**Finding the biaxial strain in the (100) plane that gives Ga3In5Sb5P3 (Pm) a chosen volume per atom**

Here the biaxial strain in the (100) plane serves as the setting to be tuned. The goal is a volume per atom of 28.69 Å³ for Ga3In5Sb5P3 (Pm), within 0.06 Å³, as calculated with r2SCAN in VASP 6.6.1. The calculations are available only at the following settings: -1.2, 0, +1.2 and +2.4 %.

A first calculation is made at 0 %. It yields 29.13 Å³. It is known that stretching a crystal usually gives it more volume. With the current value too high, this fixes the side on which the next setting lies. The run at -1.2 % gave 28.71 Å³. The result meets the target of 28.69 Å³ within the tolerance. No further run is needed, and the search ends after two runs.